Question: which of the 8 crystals of space group Fmmm has a volume per atom of 15.60 Å³, within 0.60 Å³? The volume per atom is calculated with optB88-vdW in SIESTA, one candidate at a time.

Each candidate, with its mean atomic mass, which is already known:

| candidate | mean atomic mass (u) |
|---|---|
| TiTaN2O | 55 |
| Rb2Pt3S4 | 98 |
| Cs2AgAuBr2Cl4 | 87 |
| AuO2 | 76 |
| Rb2Pt3Se4 | 119 |
| TaSbN2O | 69 |
| LaTaN2O | 73 |
| TaAlN2O | 50 |

The choice is guided by earlier results for crystals of space group Fmmm, in which those with a higher mean atomic mass mostly also have a larger volume per atom.

Starting with TaSbN2O, the volume per atom comes out as 13.35 Å³. Too low, so a crystal with a higher mean atomic mass is next: AuO2, with mean atomic mass 76 u. It gives 15.73 Å³. This crystal is the one sought, and the search ends.